The task is to find the strain along [111] under uniaxial stress at which BeSe (zinc blende) has a density of 4.385 g/cm³, within 0.007 g/cm³, using PBEsol calculations in Quantum ESPRESSO 7.5. Runs are possible at -3.6, -2.4, -1.2 and 0 %, and at no other settings.

To begin with, a calculation at 0 % yields 4.331 g/cm³. The result so far is too low, and physics points the way: stretching a crystal usually lowers its density. Moving accordingly to -2.4 % gives 4.398 g/cm³.

The target lies between the results at -2.4 % and 0 %, so the next run is at -1.2 %, between the two. It gives 4.365 g/cm³. Neither -2.4 % nor -1.2 % lands within the tolerance, although these neighbouring settings give results on either side of 4.385 g/cm³. The nearer one is -2.4 %, with 4.398 g/cm³. Interpolating in a straight line, the target would be reached at about -1.9 %.